Using VASP 6.6.1 with r2SCAN+D3(BJ), we search for the strain along [001] under uniaxial stress at which the volume per atom of AsCl3 (P2_12_12_1) equals 27.491 Å³ within 0.020 Å³. Calculations can only be run at the following settings: -3, -2, -1 and 0 %.

The first run, at 0 %, gives 27.618 Å³. The current value is too high, and stretching a crystal usually gives it more volume. This points towards −1 %, where the result is 27.483 Å³. This is within the tolerance, so the search stops here. Interpolated between the runs, the value of exactly 27.491 Å³ lies at about −0.94 %.